### Selecting one of the crystals with the Heusler structure by its Fermi velocity

Target: a Fermi velocity of 2.61 ×10⁵ m/s ± 0.30 ×10⁵ m/s. Candidates: 12 crystals with the Heusler structure. Method: PBE, GPAW, one candidate per run. Earlier calculations give the following values of mean nearest-neighbour distance for the candidates.

\begin{tabular}{lr}
\hline
candidate & mean nearest-neighbour distance (Å) \\
\hline
TiAlNi2 & 2.554 \\
Li2MgTl & 2.931 \\
TaV2W & 2.707 \\
Li2CuSb & 2.755 \\
LiTaRu2 & 2.648 \\
MnNi2Sb & 2.623 \\
Al2CuAg & 2.705 \\
Mn2FeCo & 2.458 \\
LiMg2Hg & 2.942 \\
MgCdAg2 & 2.903 \\
NiAg2Sn & 2.821 \\
Al2RhRu & 2.602 \\
\hline
\end{tabular}

Earlier results for crystals with the Heusler structure show that those with a larger mean nearest-neighbour distance mostly have a higher Fermi velocity. This guides the choice of candidates.

Candidate 1: LiTaRu2. Result: 3.90 ×10⁵ m/s.

This is too high, so a crystal with a smaller mean nearest-neighbour distance is taken next: MnNi2Sb, with 2.623 Å. It gives 4.39 ×10⁵ m/s.

The result for MnNi2Sb moved away from the target, contrary to the working rule, so the mean nearest-neighbour distance is not all that counts. The search continues. Since the value lies above the target, TiAlNi2 is chosen for its smaller mean nearest-neighbour distance of 2.554 Å. Its result is 3.05 ×10⁵ m/s.

Above target. Next: Mn2FeCo, smaller mean nearest-neighbour distance (2.458 Å). Result: 2.78 ×10⁵ m/s.

This crystal meets the target of 2.61 ×10⁵ m/s, which concludes the search after four runs.